We want the biaxial strain in the (010) plane at which GaInS3 (Cm) has a band gap of 0.823 eV, to within 0.009 eV, and we find it with LDA calculations in GPAW with local orbitals. Only -0.75, 0, +0.75 and +1.5 % are available as settings for the runs.

We start at 0 % and get 0.880 eV. That is too high, and a single run does not show which way to go, so the next run is at +1.5 %. It gives 0.755 eV. The last two runs, joined by a straight line, reach the target at roughly +0.68 %. So the next run is at +0.75 %, the nearest setting available, giving 0.819 eV. That is close enough, and the search ends.